This section identifies which of 9 crystals that contain hafnium has a minimum direct gap of 1.00 eV, within 0.08 eV. The minimum direct gap is calculated for one candidate at a time with LDA in Elk. Before these calculations, the structures had been relaxed using r2SCAN.

The table below lists the candidates together with their known mean atomic mass.

| candidate | structure | mean atomic mass (u) |
|---|---|---|
| HfSiC2 | P3m1 | 57.65 |
| CaHfN2 | R-3m | 61.65 |
| HfZnN2 | P3m1 | 67.97 |
| HfC | zinc blende | 95.25 |
| Hf3SiO8 | Immm | 57.63 |
| BaSrHf2O6 | P4/mmm | 67.79 |
| SrHfN2 | R-3m | 73.53 |
| HfCdN2 | P3m1 | 79.73 |
| HfZnN2 | R-3m | 67.97 |

Among crystals that contain hafnium, a higher mean atomic mass has in earlier results mostly gone together with a smaller minimum direct gap, and the selection follows this relation. Calculated first, HfC has a minimum direct gap of 0.21 eV. A result below the target calls for a crystal with a lower mean atomic mass. The next candidate, HfCdN2 (79.73 u), gives 1.04 eV. This crystal is therefore the one sought, and the search ends.